We ask which of 8 crystals of space group Fm-3m that contain oxygen has a band gap of 4.022 eV, within 0.100 eV, and calculate the band gap one candidate at a time with HSE06 in Quantum ESPRESSO. The crystal structures stem from an earlier r2SCAN relaxation.

The following table lists the mean atomic mass, known beforehand for every candidate.

| candidate | mean atomic mass (u) |
|---|---|
| NbVAg2O6 | 45.56 |
| K2NbVO6 | 31.80 |
| Li2NbVO6 | 25.37 |
| Ba2ZnWO6 | 61.99 |
| Ba2TaAlO6 | 57.86 |
| Sr2TaAlO6 | 47.92 |
| Sr2ZnWO6 | 52.05 |
| Na2NbVO6 | 28.58 |

Among crystals of space group Fm-3m that contain oxygen, a higher mean atomic mass mostly goes with a larger band gap, according to earlier results. The search uses this to pick the next candidate. The first candidate is Li2NbVO6, and its band gap comes out as 1.748 eV. Since the value lies below the target, we choose a higher mean atomic mass and calculate NbVAg2O6 (45.56 u), which gives 1.418 eV. With NbVAg2O6, the value moves away from the target despite the rule of thumb. The mean atomic mass is thus not the only factor, and we go on. Since the value lies below the target, we choose a higher mean atomic mass and calculate Ba2TaAlO6 (57.86 u), which gives 5.146 eV. A linear estimate from the last two results suggests a mean atomic mass of about 54.15 u. Among those left, Sr2ZnWO6 is closest with 52.05 u. Its result is 3.948 eV. With this result the search finds its crystal and stops after four runs.